A worked search: matching a target band gap among crystals that contain fluorine

Our question: among 15 crystals that contain fluorine, which one has a band gap of 9.1 eV, to within 0.3 eV? Each candidate is calculated separately with HSE06 in the unnamed code.

For every candidate, the mean atomic mass is already known. The table lists it.

| candidate | mean atomic mass (u) |
|---|---|
| NiF2 (rutile) | 32 |
| RbCaF3 (cubic perovskite) | 37 |
| NaF (rock salt) | 21 |
| KF (rock salt) | 29 |
| KZnF3 (cubic perovskite) | 32 |
| PbF2 (fluorite) | 82 |
| SiF4 (I-43m) | 21 |
| AgF (CsCl type) | 63 |
| SrF2 (fluorite) | 42 |
| Li2BrF (P4/mmm) | 28 |
| CaF2 (fluorite) | 26 |
| RbZnF3 (cubic perovskite) | 42 |
| BaBrF (P4/nmm) | 79 |
| KMgF3 (cubic perovskite) | 24 |
| HgF2 (fluorite) | 80 |

Among crystals that contain fluorine, earlier results show that the band gap is mostly smaller when the mean atomic mass is higher. This guides our choice of candidate.

The first candidate is SiF4, and its band gap comes out as 10.3 eV.

Too high. The next candidate should have a higher mean atomic mass, so we take NiF2, at 32 u, and get 5.5 eV.

A linear estimate from the last two results suggests a mean atomic mass of about 24 u. Among the crystals still left, KMgF3 is nearest, at 24 u. Its result is 9.6 eV.

From a linear estimate through the last two points, the target lay near a mean atomic mass of 25 u. The nearest candidate left was CaF2, with 26 u. Its result was 9.4 eV.

The search ends with CaF2, at 9.4 eV. That meets the target, and it needed four runs.